We want the strain along [100] under uniaxial stress at which SiS2 (Ibam) has a volume per atom of 24.29 Å³, to within 0.01 Å³, and we find it with MACE-MPA-0+D3(BJ) calculations in MACE. Results can be obtained for 0, +1.2, +2.4 and +3.6 % and nothing in between.

The first run, at 0 %, gives 24.19 Å³.

With the current value too low, we can use a simple physical fact. Stretching a crystal usually gives it more volume. Following this, the search moves to +2.4 % and obtains 24.38 Å³.

The last two runs, joined by a straight line, reach the target at roughly +1.3 %. So the next run is at +1.2 %, the nearest setting available, giving 24.29 Å³.

This is close enough to the target of 24.29 Å³, and the search stops.